Question: which strain along [100] under uniaxial stress brings the density of BaPbO2 (Pma2) to 7.715 g/cm³, within 0.005 g/cm³? Method: rev-vdW-DF2 in VASP. Calculations can be run at 0, +1, +2 and +3 % and at no other settings.

Starting at 0 % gives a value of 7.822 g/cm³. So far the result is too high. Since stretching a crystal usually lowers its density, the search moves to +2 %. The value there is 7.754 g/cm³. The last two points, joined by a straight line, meet the target at about +3.1 %. The closest setting on offer is +3 %. There the value is 7.718 g/cm³. The result meets the target within the tolerance. No further runs are needed.